**Searching crystals with the cubic Laves structure for a given maximum zone-centre phonon frequency without LO shift**

Among 10 crystals with the cubic Laves structure I want to find one with a maximum zone-centre phonon frequency without LO shift of 310.8 cm⁻¹, within 7.0 cm⁻¹. The maximum zone-centre phonon frequency without LO shift is computed with r2SCAN in the unnamed code for one candidate after another. Earlier calculations give me the bulk modulus for each candidate, as follows.

```
candidate,bulk modulus (GPa)
ThNi2,140
TaV2,208
V2W,248
LaAl2,71
HfZn2,122
TiZn2,119
NbZn2,156
ZrCo2,203
TaNb2,190
V2Mo,226
```

Among crystals with the cubic Laves structure, a higher bulk modulus has mostly gone with a higher maximum zone-centre phonon frequency without LO shift in earlier results, so I let that steer the search. My first choice is V2W, with a result of 458.1 cm⁻¹. The result is too high. The next candidate should have a lower bulk modulus, so I take HfZn2, with 122 GPa, and obtain 281.3 cm⁻¹. A linear estimate from the last two runs gives a bulk modulus of about 143 GPa. The closest candidate still available is ThNi2, at 140 GPa, and it comes out at 237.9 cm⁻¹. With ThNi2 the value went the wrong way, contrary to the rule of thumb. Clearly the bulk modulus does not decide everything, and the search continues. Since the value lies below the target, I choose a crystal with a higher bulk modulus. This is ZrCo2 (203 GPa), which gives 303.9 cm⁻¹. This is near enough to 310.8 cm⁻¹, and I take this crystal as the one sought.